Here we have 13 crystals that contain sulfur, and we look for one with a band gap of 1.86 eV, within 0.09 eV. The band gap is calculated for one candidate at a time with HSE06 in VASP. Keep in mind that the structures were first relaxed with r2SCAN, and only then were the values calculated with another method.

Before we start, the table shows the known mean atomic mass of every candidate.

```
candidate     structure  mean atomic mass (u)
Ag2HgSnSe2S2         Cm                  94.6
CdAg2HgAs2S6         P1                  72.6
ScTlS2         P6_3/mmc                  78.4
PbS2             I4/mcm                  90.4
ZnCu3S4           P-43m                  48.0
LuScB2S6            R-3                  43.4
SnSeS                Cc                  76.6
Zn4TeSe2S            P1                  72.4
MgCd3S4           I-42m                  61.2
Zn2HgSe2S          Imm2                  86.9
Cd3TeS2           I-4m2                  88.2
Li2ScSbS4          C2/m                  38.6
Mg2Cd4Se3S3        P3m1                  69.3
```

We can use a trend seen in earlier results for crystals that contain sulfur. Those with a higher mean atomic mass mostly have a smaller band gap, which tells us where to look.

Our first candidate, Ag2HgSnSe2S2, gives 0.65 eV. That is too low, so next we try a crystal with a lower mean atomic mass: Mg2Cd4Se3S3, whose mean atomic mass is 69.3 u. It gives 2.01 eV. Following a straight line through the two latest results, we want a mean atomic mass near 72.1 u. Zn4TeSe2S, with 72.4 u, is the closest one left. It gives 1.86 eV. That is the crystal we wanted. The search ends here.